Aim: find which of 14 point defects in crystals that contain aluminium reaches a substitution energy of 1.703 eV, give or take 0.100 eV. Method r2SCAN, program unnamed, one crystal at a time.

From earlier calculations I already have the distance to the site's neighbours of each candidate:

```
candidate    crystal structure                      defect  mean distance to neighbours (Å)
Al4CuPt                   R-3m  Ge-doped, cell of 24 atoms                             2.52
Al2Ga4Sb5As               P3m1  Sn-doped, cell of 48 atoms                             2.63
NbAlCo2                Heusler  Ir-doped, cell of 32 atoms                             2.63
ThAl8Pd4                I4/mmm  Fe-doped, cell of 26 atoms                             2.60
Ga3AlN4                   P3m1   C-doped, cell of 32 atoms                             1.96
Al3Cu2                   P-3m1  Ge-doped, cell of 30 atoms                             2.53
TaAl3                   I4/mmm   W-doped, cell of 36 atoms                             2.80
AlGa2In2Sb5                R3m  Ge-doped, cell of 40 atoms                             2.74
Ti2AlN                P6_3/mmc   W-doped, cell of 32 atoms                             2.14
AlPt3               Cu3Au type  Pd-doped, cell of 32 atoms                             2.75
Sr3Al2O6                I4/mmm   S-doped, cell of 44 atoms                             2.22
AlGa3O6                     R3  Zn-doped, cell of 40 atoms                             2.06
AlCu2BS4                   I-4  Zn-doped, cell of 32 atoms                             2.30
CaAl2Ni3                P6/mmm  Ba-doped, cell of 36 atoms                             3.24
```

Earlier results for point defects in crystals that contain aluminium show that those with a larger distance to the site's neighbours mostly have a lower substitution energy. I use this to choose the next candidate.

1. For Ge-doped AlGa2In2Sb5, the first candidate, the substitution energy is 1.160 eV.
2. That is below the target. I move to a smaller distance to the site's neighbours and take Fe-doped ThAl8Pd4 (2.60 Å), which gives 1.664 eV.

This is the crystal I was looking for, and the search ends after two runs.